We look for the strain along [111] under uniaxial stress that brings the volume per atom of WMo (CsCl type) to 15.26 Å³, within 0.01 Å³, using PET-OMAD-S calculations in UPET 0.3.1. Only the settings -4.5, -3, -1.5 and 0 % are available for calculation.

The search opens at 0 % with a result of 15.50 Å³.

The value so far is too high. Since stretching a crystal usually gives it more volume, the next run moves to -1.5 %, which gives 15.43 Å³.

A straight line through the last two runs reaches the target at about -5.1 %. The nearest available setting is -4.5 %, and it gives 15.26 Å³.

This result lies close enough to the target of 15.26 Å³, and the search ends after three runs.

The table below lists every run described above, in the order we carried them out.

```
strain (%),volume per atom (Å³)
0,15.50
-1.5,15.43
-4.5,15.26
```